Locating the pressure at which La2ScRuO6 (P4/mmm) attains a required mean nearest-neighbour distance

Using VASP 6.6.1 with PBEsol, we determined which pressure brings the mean nearest-neighbour distance of La2ScRuO6 (P4/mmm) to 2.1287 Å, allowing a deviation of 0.0010 Å. Runs are available at 0, 1.5, 3 and 6 GPa and at no other settings.

The first run, at 0 GPa, gives 2.1395 Å. Given that pressure usually brings the atoms closer together, and that the value found so far is too high, the search continues at 3 GPa. The result there is 2.1292 Å. With the target of 2.1287 Å now matched within the tolerance, the search ends after two runs.